LuYO3 (P3m1): lattice parameter a controlled by share of Lu replaced by Al

Question: at which share of Lu replaced by Al does the lattice parameter a of LuYO3 (P3m1) reach 3.522 Å, within 0.010 Å? Calculations with PBEsol in VASP answer it. Runs are possible only at the following settings: 0, 33.3, 66.7 and 100 %.

First run: 66.7 %, giving 3.385 Å. The value is below the target, but one run cannot show the direction. At 33.3 % the result is 3.523 Å. The target 3.522 Å is met within the tolerance, and the search ends.